The question is at which biaxial strain in its plane the minimum direct gap of In2PBr (single layer) reaches 0.94 eV, within 0.02 eV. Calculations with PBE in FLEUR answer it. Structures were not relaxed in this step. They had been relaxed beforehand with PBEsol. Calculations can be performed at -1.2, 0, +1.2 and +2.4 % and at no other setting.

The first run is made at +1.2 %. It gives 0.91 eV. The result lies below the target. The direction of change is not yet known. A second run follows at -1.2 %. It gives 1.06 eV. The target lies between the results at -1.2 % and +1.2 %. The next run is at 0 %, between the two. It gives 0.99 eV. The search ends without a match. The target, 0.94 eV, falls between the results for 0 % and +1.2 %. These two settings are adjacent. Neither lies within the tolerance. The best result is 0.91 eV, obtained with +1.2 %. Interpolating linearly gives about +0.8 %.